### Tuning the lattice parameter a of Ti2AlCu (Cmmm) by pressure

Which pressure gives Ti2AlCu (Cmmm) a lattice parameter a of 5.38 Å? The tolerance is 0.01 Å. Runs with r2SCAN in GPAW settle this. Only the settings 0, 2, 4 and 6 GPa are available for runs.

A first calculation at 0 GPa yields 5.40 Å. The value so far is too high. It is known that pressure usually shortens the lattice parameters. The next setting is chosen on the side this points to. That setting is 4 GPa. It gives 5.35 Å. The last two runs define a straight line. It meets the target at about 1.6 GPa. At 2 GPa, the nearest setting, the value is 5.37 Å. The tolerance is met. The search is complete after three runs.

All runs described above appear in the following table. They are given in the order of execution.

```
pressure (GPa)  a (Å)
0                5.40
4                5.35
2                5.37
```